A search was undertaken among 10 films with (010) faces that contain nitrogen for an ionisation energy of 6.224 eV, within 0.040 eV. Candidates are treated individually, with HSE06@PBE in GPAW. Before the present calculations, PBEsol had been used to relax the crystal structures. Earlier calculations provide the band gap for every candidate, as set out in the following table.

```
candidate	crystal structure	film	band gap (eV)
Si2N2O(010)	–	8 Å, N at the surface	4.5
GaAl3N4(010)	Cm	6.3 Å	3.8
AlB3PN3(010)	Cm	4.2 Å	1.5
MgSiN2(010)	Pna2_1	12.9 Å	4.3
Ga3InN4(010)	Cm	8.2 Å	2.3
CsCNO(010)	Pnma	9.6 Å	5.6
Na2LiN3O6(010)	Imm2	10.3 Å	4.3
Al2GaN3(010)	Imm2	4.7 Å	2.7
Zr3Si3N6Cl2F4(010)	–	7 Å, Cl at the surface	4.3
TaNO(010)	P2_1/c	10.1 Å	1.7
```

The choice among the candidates draws on earlier results for films with (010) faces that contain nitrogen, in which those with a larger band gap mostly also have a higher ionisation energy.

The first candidate is CsCNO(010), whose ionisation energy comes out as 6.504 eV. Since the value exceeds the target, the next candidate was chosen with a smaller band gap. This is MgSiN2(010), at 4.3 eV, and the result was 6.423 eV. The result lies above the target. Accordingly, GaAl3N4(010) was selected, whose band gap of 3.8 eV is smaller. Its calculation yielded 6.768 eV. The result for GaAl3N4(010) did not follow the rule of thumb and moved away from the target. The band gap is therefore not the sole determinant, and the search continues. Because the result is too high, a candidate with a smaller band gap followed, namely Al2GaN3(010) with 2.7 eV. The calculated value is 6.235 eV. This crystal meets the requirement, and the search is accordingly closed.